### The biaxial strain in the (010) plane required for a target mean nearest-neighbour distance in Ti4TaNb2Al9 (Pmmm)

We sought the biaxial strain in the (010) plane at which the mean nearest-neighbour distance of Ti4TaNb2Al9 (Pmmm) reaches 2.7605 Å within 0.0020 Å, using LDA calculations in VASP. Calculations are available only at the following settings: 0, +1, +2 and +3 %.

The first run, at +3 %, gives 2.7286 Å. The first run used the extreme setting and returned a value that was too low. This left settings on a single side of it, of which +1 % was tried next. The result was 2.7596 Å. The tolerance is thus satisfied, and the search terminates after two runs.